**Target volume per atom in crystals that contain arsenic**

The search looks among 10 crystals that contain arsenic for one with a volume per atom of 23.40 Å³ ± 0.40 Å³. Candidates are calculated one by one with PET-MAD-S 1.6 in UPET. Already available is the mean atomic mass of every candidate, as shown below.

```
candidate,structure,mean atomic mass (u)
Ga3In3AsP5,P3m1,65.3
AgPbAsS3,P2_1/c,81.0
Cu2As,P4/nmm,67.3
Cd2Cu2AsP,P-6m2,76.3
Al2B3As2P3,Imm2,32.9
GaAs,wurtzite,72.3
Mg2AsN3,Cmc2_1,27.6
Al2Ga2Sb3As,Fmm2,79.2
Al2Ga2SbAs3,Pmm2,67.5
Ga4SbAs3,P3m1,78.2
```

Among crystals that contain arsenic, a higher mean atomic mass has mostly gone with a larger volume per atom in earlier results, and the search uses this as a guide. The search begins with Al2Ga2Sb3As, which gives 27.51 Å³. To bring the value down, Ga3In3AsP5 is chosen for its lower mean atomic mass of 65.3 u. It yields 23.35 Å³. This crystal fits the requirement within the tolerance, which completes the search after two runs.